### Search over share of W replaced by Re for a set volume per atom in W3MoO12 (P4mm)

The question is at what share of W replaced by Re the volume per atom of W3MoO12 (P4mm) reaches 13.2 Å³, to within 0.1 Å³. It is answered by calculations with PBEsol in GPAW 26.7.0. The set-up allows 0, 33.3, 66.7 and 100 % only, so any answer has to come from one of these.

At 66.7 % the calculation returns 13.4 Å³. Too high so far. A second run at 0 % is needed to see which way to move. Result: 13.9 Å³. A straight line through the last two runs reaches the target at about 93 %. The nearest setting available is 100 %, which gives 13.2 Å³. Inside the tolerance, so no further runs are needed. Three runs in all.